### Determination of the biaxial strain in the (0001) plane at which Al2GaInO6 (R3) attains a given mean nearest-neighbour distance

The question to be answered is at which biaxial strain in the (0001) plane the mean nearest-neighbour distance of Al2GaInO6 (R3) reaches 1.921 Å, within 0.001 Å. It is answered by calculations with PBE in VASP 6.6.1. Calculations can be carried out at the following settings only: -0.5, 0, +0.5 and +1 %.

First, the calculation is carried out at 0 %. The result is 1.926 Å. It is known that stretching a crystal usually moves its atoms apart. With the current value too high, the setting is therefore moved to -0.5 %, and 1.921 Å is obtained. The result agrees with the target within the tolerance, so the search is stopped after two runs.